### Adjusting biaxial strain in the (110) plane in Li2S (antifluorite) until the minimum optical phonon frequency matches the target

Question for this entry: at which biaxial strain in the (110) plane does the minimum optical phonon frequency of Li2S (antifluorite) come to 277 cm⁻¹ (within 3 cm⁻¹)? I answer it with PBE runs in Quantum ESPRESSO 7.5. My runs have to be done at one of 0, +1.2, +2.4 and +3.6 %.

First setting tried: 0 %. Result: 319 cm⁻¹.
My starting point was already at the end of the range, and the result there was too high. That leaves only one direction to go, so the next run was +1.2 %, which gave 298 cm⁻¹.
By a straight line through the last two results, the target lies at about +2.4 %. I ran the nearest setting, +2.4 %, and got 276 cm⁻¹.
Good enough: the result is within tolerance, and I made three runs in total.